Calculations with UPET, using PET-MAD-S 1.6, are employed to determine the biaxial strain in the (0001) plane at which the density of AlIn3Cd2O8 (R-3m) equals 6.38 g/cm³ to within 0.01 g/cm³. Calculations are, however, available only at 0, +1.2, +2.4 and +3.6 %, so the answer must be drawn from these settings alone.

At +2.4 %, the calculation yields 6.46 g/cm³. It is known that stretching a crystal usually lowers its density. As the result obtained so far is too high, the search moves accordingly to +3.6 %, where the value is 6.38 g/cm³. As this is within the tolerance of the target, the search is complete, having required two runs in all.